## Which biaxial strain in the (001) plane gives SrSnO3 (Imma) the band gap we want

So for SrSnO3 (Imma), we're looking for the biaxial strain in the (001) plane where the band gap comes out at 1.48 eV, within 0.02 eV. The runs are LDA, done in VASP 6.6.1. We didn't relax the structures in this step. They'd been relaxed with PBE before. Runs are possible at -1.5, -0.75, 0, +0.75 and +1.5 %. That's the full list.

We start at 0 %. That gives 1.57 eV. The value is too high. To see which way it moves, we need a second run. At −1.5 % it's 1.71 eV. Put a straight line through those two points. The target sits at roughly +0.96 %. We run +0.75 %, the nearest setting, and get 1.48 eV. Close enough to 1.48 eV. We can stop.